The target is an in-plane stress of 2.60 GPa for LiAlO2 (R-3m), with an accepted deviation of 0.50 GPa. The required biaxial strain in the (0001) plane is found from a series of PET-OMat-S calculations in UPET. No setting other than -1, -0.5, +0.5 and +1 % can be used in a run.

Starting at -0.5 %, the first result is -2.39 GPa. The value obtained so far is too low. Since more stretching needs more tensile stress, the next run is made with +0.5 %, which gives 2.36 GPa. This is within the tolerance around the target of 2.60 GPa, and the search is ended after two runs.